# A crystal with a chosen density from among crystals of two elements

We search 11 crystals of two elements for one with a density of 9.1 g/cm³ (to within 0.4 g/cm³), calculating candidates one by one with LDA in Quantum ESPRESSO. For all candidates, the mean atomic mass is known in advance:

| candidate | structure | mean atomic mass (u) |
|---|---|---|
| Cr3Te | Fm-3m | 71 |
| LiLa | CsCl type | 73 |
| AuPb2 | I4/mcm | 204 |
| AlNi | CsCl type | 43 |
| PtSn4 | Ccce | 134 |
| Ti2Ga | P6_3/mmc | 55 |
| La3Pb | Cu3Au type | 156 |
| VW | Fd-3m | 117 |
| LaHg2 | P6/mmm | 180 |
| GaNi | CsCl type | 64 |
| MgO | rock salt | 20 |

Earlier results for crystals of two elements show that those with a higher mean atomic mass mostly have a higher density, which guides our choice among them.

1. Starting with LaHg2, we obtain a density of 12.3 g/cm³.
2. The value is above the target. The next candidate should have a lower mean atomic mass. VW has 117 u, and it gives 13.9 g/cm³.
3. Against expectation, VW moved the result away from the target. The mean atomic mass is clearly only part of the picture, and we continue. To bring the value down, the search moves to a lower mean atomic mass and takes MgO (20 u), which gives 3.7 g/cm³.
4. The last two results point, on a straight line, to a mean atomic mass of about 71 u. The nearest remaining crystal is Cr3Te, with 71 u, giving 9.0 g/cm³.

Cr3Te yields 9.0 g/cm³, close enough to 9.1 g/cm³. In all, four runs were needed.